Dependence of the uniaxial stress of MnAl (CsCl type) on strain along [111] under uniaxial stress

The aim is the strain along [111] under uniaxial stress giving MnAl (CsCl type) a uniaxial stress of -4.8 GPa, within 0.4 GPa, found by LDA calculations in CP2K 2026.2. Results are available solely for -1.5, -0.75, +0.75 and +1.5 %.

Run one, at +0.75 %, gives 2.1 GPa. The result is too high, and because more stretching needs more tensile stress, the correction points toward -1.5 %. The run there gives -4.7 GPa. The result matches the target of -4.8 GPa within the tolerance, so the search ends after two runs.